We searched for the pressure that brings the lattice parameter c of AsI3 (R-3) to 19.816 Å within 0.080 Å, calculating each setting with r2SCAN+D3(BJ) in GPAW. Calculations are available only at 0, 1, 2 and 4 GPa, so the answer is limited to these settings.

The first run, at 0 GPa, gives 20.552 Å.

It is known that pressure usually shortens the lattice parameters. As the value so far is too high, the search turned to 1 GPa, where the result was 19.793 Å.

With this the target of 19.816 Å is met within the tolerance, and the search is complete.

By interpolation between the runs, 19.816 Å itself corresponds to about 0.97 GPa.